Using PBEsol in VASP, we calculate the formation energy of 15 crystals that contain silicon one at a time until we find one at -3.026 eV/atom, within 0.040 eV/atom. Previous calculations supply the volume per atom of each candidate. They are summarised in the following table.

\begin{tabular}{lrr}
\hline
candidate & structure & volume per atom (Å³) \\
\hline
NbSiSnC & Pmm2 & 16.64 \\
NbSi2Ge2C & Imm2 & 17.52 \\
BaMg4Si3 & P4/mmm & 22.45 \\
Ru2SiGe & Heusler & 12.91 \\
NiRuSiGe & Pmn2\_1 & 13.26 \\
MnIrSi & Pnma & 13.52 \\
Ti3SiO8 & Cmmm & 9.71 \\
SiSn & Ama2 & 26.89 \\
Co3Pd2PtSi3 & Amm2 & 12.28 \\
Si8GeC & R3m & 18.30 \\
Si5Ge5SnC & Pm & 20.19 \\
TaSiGe & I4mm & 15.15 \\
Si3C & Fmm2 & 15.26 \\
TiPt4Si3 & Pm & 15.39 \\
Si5Ge3Sn2 & Cm & 23.25 \\
\hline
\end{tabular}

Within crystals that contain silicon, earlier results link a larger volume per atom to a higher formation energy in most cases. This relation shapes the choice of candidates. A first run for NbSiSnC yields 0.474 eV/atom. That is too high, so the next candidate should have a smaller volume per atom. We chose Ti3SiO8, whose volume per atom is 9.71 Å³, and it gives -3.024 eV/atom. This time the result is within the tolerance: Ti3SiO8 has -3.024 eV/atom, found after two runs.